### Finding the biaxial strain in the (001) plane that gives LuTaO4 (P2/c) a chosen effective electron mass

The aim here is to find the biaxial strain in the (001) plane at which the effective electron mass of LuTaO4 (P2/c) reaches 2.02 mₑ, to within 0.02 mₑ. This was done with calculations using PBEsol in VASP 6.6.1. In practice, runs were possible at the following settings and no others: 0, +1, +2 and +3 %.

The search began with a run at 0 %, giving 1.85 mₑ. The first run used the setting at one end of the available range, and the value it gave was too low. This meant that only the settings on one side of it were left to try, so the next run used +1 %, which gave 1.89 mₑ. This is closer but still short of the target, so I moved further in the same direction to +2 %, which gives 2.03 mₑ. This lies close enough to the target of 2.02 mₑ, and the search was therefore stopped after three runs.